In this example, the strain along [010] under uniaxial stress is sought at which the band gap of SrSnO3 (Pnma) reaches 1.70 eV, within 0.01 eV. The question is answered by calculations with revPBE+D3(BJ) in CP2K 2026.2. Before these calculations, the crystal structures had been relaxed with PBE. Runs are restricted to a fixed set of settings, namely -1, 0, +1 and +2 %.

The first run is made at -1 %, and a value of 1.77 eV is obtained.
A value that is too high was found at the first setting, which lies at the edge of the available range. All remaining candidates are on one side of it. 0 % is therefore chosen, and the result is 1.73 eV.
A linear estimate from the last two runs puts the target at about +0.8 %. Since the nearest setting that can be used is +1 %, the next run is made there. It gives 1.70 eV.
The value of 1.70 eV found at +1 % lies within the tolerance, so the search is finished after three runs.